I want the lattice parameter a of Zn4SeS3 (Pmm2) to come to 3.9211 Å, within 0.0070 Å, and I search for the share of Zn replaced by Mg that achieves this with PBEsol calculations in GPAW 26.7.0. Keep in mind that the calculations cover just 0, 25, 50 and 75 %. Values in between were not computed.

Starting at 0 %, I obtain 3.8373 Å. My first run already used a setting at one end of the range, and its value came out too low. That leaves only settings on one side, so I try 50 % next. It gives 3.9210 Å. That is close enough to 3.9211 Å, and the search ends.